Sought: the biaxial strain in the (0001) plane at which KLaS2 (R-3m) has a mean nearest-neighbour distance of 2.9908 Å, within 0.0020 Å. Calculations with LDA in CP2K. Calculations can be run at 0, +1.5, +3 and +4.5 % and at no other settings.

Starting at 0 %, the result is 2.9442 Å. Current value: too low. Because stretching a crystal usually moves its atoms apart, the search moves to +3 % and obtains 2.9754 Å. By a straight line through the last two runs, the target lies at about +4.5 %. Run at +4.5 %, the nearest available: 2.9915 Å. The search is complete after three runs, as this result lies within tolerance.